Question: which biaxial strain in the (0001) plane brings the in-plane stress of Li2TiWF12 (R-3m) to -1.70 GPa, within 0.20 GPa? We use PET-MAD-S 1.6+D3(BJ) calculations in UPET to find out. The available settings are -3, -1.5, +1.5 and +3 %. No other values can be used.

At +3 %, the first run gives 1.58 GPa. The value so far is too high. Since more stretching needs more tensile stress, we move to -1.5 %. It gives -0.83 GPa. A straight line through the last two points crosses the target near -3.1 %. The closest setting we can run is -3 %. It gives -1.70 GPa. This lies within the tolerance. The search took three runs.